I want to know at which biaxial strain in the (0001) plane the band gap of W4TeSe7 (P3m1) reaches 0.681 eV, within 0.008 eV. I answer this with PBE+D3(BJ) calculations in GPAW. The available runs cover 0, +1, +2 and +3 % and nothing in between.

Starting at +2 %, I obtain 0.537 eV.

That is too low, and one run does not tell me which way to go, so I try 0 % next. It gives 0.679 eV.

This lies close enough to the target of 0.681 eV, and I stopped after two runs.